This section determines the strain along [110] under uniaxial stress that brings the density of MgAg (CsCl type) to 6.243 g/cm³ within 0.005 g/cm³. The calculations use PET-OMAD-S in UPET 0.3.1. The setting must come from the list -1.5, 0, +1.5 and +3 %, as these are the only values at which a run is possible.

At +1.5 %, the starting point, the calculation yields 6.184 g/cm³. So far the value is too low. Given that stretching a crystal usually lowers its density, the search turns to -1.5 %, where the calculation yields 6.245 g/cm³.

Here the result reaches the target of 6.243 g/cm³ within the tolerance, and the search ends. To reach exactly 6.243 g/cm³, interpolation between the runs suggests about -1.40 %.